Finding the right pressure for the lattice parameter a of RuWO5 (I4mm)

In this part we want to find the pressure at which the lattice parameter a of RuWO5 (I4mm) reaches 5.264 Å, within 0.001 Å. To answer this we ran calculations with PET-OMat-S in UPET. The runs were limited to 0, 1.5, 3 and 6 GPa, so no other settings were available to us.

We started at 0 GPa and got 5.293 Å. Our current value is too high. From physics we expect that pressure usually shortens the lattice parameters. Following that, we chose 3 GPa, and it gave 5.274 Å. The linear estimate from the last two runs is about 4.6 GPa. We used 6 GPa, the nearest available setting, which gives 5.264 Å. This meets the target of 5.264 Å within the tolerance, which ends the search.